Problem: 8 crystals that contain oxygen are candidates for an elastic constant C44 of 64.28 GPa, within 2.00 GPa. We calculate them one by one with SevenNet-l3i5 in SevenNet.

From earlier calculations, the candidates have the following values of formation energy.

```
candidate	structure	formation energy (eV/atom)
SrNb2PbO6	P4/mmm	-2.35
ScTaSi2O8	I-4m2	-2.94
Sr2ZrPbO6	P4/mmm	-2.40
TiAlGa2O6	R3	-2.33
ZrGeO3	cubic perovskite	-1.93
HfIn2CdO6	P-6m2	-1.80
Na3LiO2	R-3m	-1.11
ZnRePb2O6	Fm-3m	-1.30
```

Earlier results for crystals that contain oxygen show formation energy and elastic constant C44 mostly moving in opposite directions: a higher formation energy, a lower elastic constant C44. The next candidate is chosen accordingly.

Calculating Na3LiO2 first yields an elastic constant C44 of 2.17 GPa.

The result is below the target, so we move to a lower formation energy and take ScTaSi2O8, at −2.94 eV/atom. Result: 94.14 GPa.

A linear estimate places the target at about −2.35 eV/atom in formation energy. Of the remaining crystals, SrNb2PbO6 (−2.35 eV/atom) is nearest. Result: 40.25 GPa.

The last two results, on a straight line, meet the target at a formation energy of about −2.61 eV/atom. Nearest among those left: Sr2ZrPbO6, −2.40 eV/atom, giving 58.60 GPa.

Solution. To reach 64.28 GPa, the wanted crystal would need a formation energy between −2.94 eV/atom and −2.40 eV/atom, as follows from the results and the search rule. No untried candidate falls in this interval, and the search closes here. The closest value obtained was 58.60 GPa, for Sr2ZrPbO6.